I looked for the biaxial strain in the (001) plane at which the volume per atom of Mg3Hg2Se5 (I-4m2) hits 27.428 Å³ (tolerance 0.020 Å³), using HSE06 in VASP 6.6.1. Runs are only available at -0.75, 0, +0.75 and +1.5 %.

Starting at 0 %: 27.550 Å³. So far the result is too high. Because stretching a crystal usually gives it more volume, the setting moves to -0.75 %, which gives 27.431 Å³. Close enough to 27.428 Å³, so that ends the search after two runs.